## Finding a crystal with a given electron affinity among films that contain phosphorus

The aim is to find, among 10 films that contain phosphorus, one with an electron affinity of 4.929 eV, within a tolerance of 0.050 eV. The calculations use r2SCAN in GPAW 26.7.0 and are done one candidate at a time. The atomic positions and cell shapes were taken from a prior relaxation with PBE. The band gap of each candidate is known from earlier calculations and is listed below.

```json
[
  {"candidate": "AlGaSbP(11-20)", "crystal structure": "–", "film": "8 Å, Sb at the surface", "band gap (eV)": 1.47},
  {"candidate": "Al5Ga5In5As9P6(010)", "crystal structure": "–", "film": "10 Å, P at the surface", "band gap (eV)": 1.11},
  {"candidate": "BP(110)", "crystal structure": "–", "film": "10 Å, P at the surface", "band gap (eV)": 0.76},
  {"candidate": "GaInP2(11-20)", "crystal structure": "P3m1", "film": "8.1 Å", "band gap (eV)": 1.96},
  {"candidate": "Ga3As2P(010)", "crystal structure": "Imm2", "film": "18.0 Å", "band gap (eV)": 1.28},
  {"candidate": "AlInAsP(11-20)", "crystal structure": "R3m", "film": "12.4 Å", "band gap (eV)": 1.36},
  {"candidate": "AlP(11-20)", "crystal structure": "wurtzite", "film": "3.9 Å", "band gap (eV)": 2.56},
  {"candidate": "Al2Ga2BiSbP2(11-20)", "crystal structure": "–", "film": "8 Å, Bi at the surface", "band gap (eV)": 1.35},
  {"candidate": "Al3GaAs3P(010)", "crystal structure": "Cm", "film": "8.0 Å", "band gap (eV)": 1.50},
  {"candidate": "GaAlP2(11-20)", "crystal structure": "R3m", "film": "7.8 Å", "band gap (eV)": 1.67}
]
```

We rely on a trend seen in earlier results for films that contain phosphorus. Those with a larger band gap mostly have a smaller electron affinity.

We start with AlInAsP(11-20). Its electron affinity is 3.999 eV. Since the value falls short of the target, BP(110) was taken next because of its smaller band gap of 0.76 eV. The result is 5.032 eV. The result lies above the target, so the search moves to a larger band gap. Al5Ga5In5As9P6(010), at 1.11 eV, gives 4.249 eV. No candidate was found. Going by the results collected and the rule used to choose candidates, a crystal that meets the target would have a band gap between 0.76 eV and 1.11 eV. None of the candidates still untried falls there. The best result, 5.032 eV, belongs to BP(110).